Which of 9 crystals that contain molybdenum has a formation energy of −0.38 eV/atom, within 0.04 eV/atom, is determined with rev-vdW-DF2 in CP2K, the formation energy being calculated for one candidate at a time. Values of the mean nearest-neighbour distance, obtained in earlier calculations, are given for each candidate in the following table.

| candidate | structure | mean nearest-neighbour distance (Å) |
|---|---|---|
| HfTiMo2Si8 | P2 | 2.54 |
| NbMoS4 | Pmma | 2.44 |
| VWMoSi6 | Fmm2 | 2.59 |
| W3MoSe6S2 | P3m1 | 2.51 |
| Mo3SnTe6Se2 | Cm | 2.70 |
| TiMoS4 | P-6m2 | 2.42 |
| ZrMoS4 | P-6m2 | 2.51 |
| AlMo | Cmmm | 2.70 |
| NbMoSe2S2 | Cm | 2.48 |

It is known from earlier results for crystals that contain molybdenum that the formation energy is mostly higher when the mean nearest-neighbour distance is larger. The search is directed accordingly.

1. The first candidate is ZrMoS4, for which a formation energy of −1.22 eV/atom is obtained.
2. The value lies below the target. The next candidate, Mo3SnTe6Se2, has a larger mean nearest-neighbour distance (2.70 Å) and yields −0.12 eV/atom.
3. Since the target has been exceeded, VWMoSi6 is chosen for its smaller mean nearest-neighbour distance of 2.59 Å, and it gives −0.36 eV/atom.

The crystal sought is thus found after three runs.